### Finding the thickness of a film with (11-20) faces that gives Al2TeC (R3m) a target surface energy

This page tracks a search for the thickness of a film with (11-20) faces that brings the surface energy of Al2TeC (R3m) to 0.376 J/m² within 0.020 J/m², with each run done in the unnamed code at the PBE level. Only the settings 5.4, 7.2, 9 and 10.8 Å are available for runs, so the search is limited to these.

The first run, at 10.8 Å, gives 0.317 J/m².
The first run used the setting at the very end of the range, and its result came out too low. That leaves only the settings on one side of it, so the next run used 7.2 Å, which gave 0.452 J/m².
The target falls between the values at 7.2 Å and 10.8 Å. A run at 9 Å, in between, yields 0.388 J/m².
That is close enough to the target of 0.376 J/m², and no further runs are needed.